We seek the strain along [1-100] under uniaxial stress that brings the extinction coefficient at 193 nm of SiC (P3m1) to 2.17, within 0.02, using PBEsol calculations in GPAW. Runs can be made only at -2, -1, 0, +1 and +2 %.

First run, at 0 %: 2.07.

Since the value is too low and one run cannot show the direction, the next run is at -1 %. It gives 2.03.

The linear estimate is about +2.5 %, and the nearest setting available is +2 %. It gives 2.33.

Bracket: 0 % to +2 %. Run inside it, at +1 %: 2.17.

This is within the tolerance, and the search ends.

The runs, in order of execution:

```
strain (%),extinction coefficient at 193 nm
0,2.07
-1,2.03
2,2.33
1,2.17
```